**Refractive index of crystals of four elements and selection of a candidate**

A crystal with a refractive index of 2.011, within a tolerance of 0.040, is sought among 13 crystals of four elements. Calculations are performed one crystal at a time, with PBE in VASP 6.6.1. For each candidate, the band gap has been obtained in earlier calculations. These values are listed here.

| candidate | band gap (eV) |
|---|---|
| Na2LiN3O6 (Imm2) | 2.24 |
| Cs2AgSbCl6 (Fm-3m) | 1.38 |
| Ba2HfTiO6 (Pmm2) | 2.40 |
| La2YScO6 (Pm) | 3.48 |
| Al5GaAs4P2 (Cm) | 1.43 |
| Li2MoSnO6 (R3) | 2.12 |
| Hf2SiSnO8 (Pmmm) | 1.84 |
| Mg5Te2SeS2 (I-4m2) | 1.86 |
| Y2AsPO8 (I-4m2) | 4.05 |
| KAgSiF6 (F-43m) | 3.26 |
| Cs2NaLaCl6 (Fm-3m) | 4.72 |
| LaLuCl2O2 (Imma) | 4.47 |
| CaNbAsO6 (P312) | 2.30 |

Among crystals of four elements, a larger band gap has mostly been found together with a lower refractive index in earlier results, and the search is guided accordingly.

Li2MoSnO6 was calculated first and yielded 2.414.

Since the value was above the target, La2YScO6 was tried next, with a larger band gap of 3.48 eV. The result was 2.031.

This is within the tolerance of the target, so this crystal is the one sought, and the search was ended after two runs.